### Finding the right biaxial strain in the (001) plane for the volume per atom of InP (zinc blende)

To find the biaxial strain in the (001) plane at which InP (zinc blende) has a volume per atom of 24.9 Å³ (within 0.1 Å³), I did a series of Vashishta runs with LAMMPS. We can run at -1.2, 0, +1.2 and +2.4 %, but not at anything in between or beyond those.

At 0 %, the starting point, the result was 25.3 Å³. Because stretching a crystal usually gives it more volume, a value that is too high tells you which side of the range to search. I therefore went to -1.2 % and got 25.0 Å³. That falls within the tolerance, so no further runs were needed.